Finding the biaxial strain in the (010) plane that gives PdPt3Si3Ge (Pm) the wanted density

For PdPt3Si3Ge (Pm), the task is to tune the biaxial strain in the (010) plane until the density is 11.253 g/cm³ to within 0.030 g/cm³. The calculations were done with PBE in VASP. We can only run at -3, -1.5, 0, +1.5 and +3 %, which means the closest match among those is the best we can report.

At -3 %, the first calculation comes out at 11.514 g/cm³. As the value is too high and stretching a crystal usually lowers its density, the search shifts to 0 %. That run gave 11.237 g/cm³. This one is inside the tolerance, which ends the search. Between the calculated settings, interpolation puts exactly 11.253 g/cm³ at around -0.17 %.